The question is which of 12 films with (110) faces that contain gold has a surface energy of 0.53 J/m², within 0.05 J/m². Candidates were calculated one after another with PBE using the unnamed code.

Values of the mean nearest-neighbour distance, obtained in earlier calculations, are available for all candidates and are listed below.

| candidate | crystal structure | film | mean nearest-neighbour distance (Å) |
|---|---|---|---|
| ScAuSn(110) | half-Heusler | 11.5 Å | 2.7812 |
| CoAu(110) | P4/mmm | 3.9 Å | 2.4884 |
| CuAu(110) | P4/mmm | 8.2 Å | 2.6781 |
| InAuSn(110) | C2/m | 10.7 Å | 2.8006 |
| CoCuAuPt(110) | Pmm2 | 6.7 Å | 2.6028 |
| TiZn2Ni2Au(110) | P4mm | 6.3 Å | 2.5103 |
| Au2PbP2(110) | Cmcm | 9.5 Å | 2.4266 |
| Zn2AuPd(110) | Heusler | 8.8 Å | 2.6488 |
| CsAu(110) | CsCl type | 15.5 Å | 3.7338 |
| RbAu(110) | CsCl type | 11.9 Å | 3.5696 |
| In2Au(110) | antifluorite | 11.8 Å | 2.8761 |
| CuAuPtRu(110) | Pmm2 | 6.7 Å | 2.6394 |

Among films with (110) faces that contain gold, a larger mean nearest-neighbour distance has been found in earlier results to go mostly with a lower surface energy, and the choice of candidates was guided accordingly.

The first candidate is CuAuPtRu(110), whose surface energy was calculated as 1.43 J/m².

This result is too high, so a candidate with a larger mean nearest-neighbour distance was taken next: CsAu(110), with a mean nearest-neighbour distance of 3.7338 Å. It gave 0.13 J/m².

Too low a result led to the choice of a crystal with a smaller mean nearest-neighbour distance, namely In2Au(110) (2.8761 Å), which yielded 0.52 J/m².

With this, the sought crystal was found after three runs in total.